### LiF (rock salt): finding the pressure that gives a chosen band gap

At which pressure does the band gap of LiF (rock salt) come to 9.05 eV, within 0.05 eV? I answered this with WC calculations in GPAW. The settings are limited to 0, 2.5, 5, 7.5 and 10 GPa, so any run has to use one of them.

The first run, at 0 GPa, gave 8.78 eV. My first run used a setting at one end of the available range, and its value was already too low. That left only the settings on one side, so I ran 2.5 GPa next, which gave 9.05 eV. Since this lies within the tolerance, no further runs were needed. The search took two runs in total.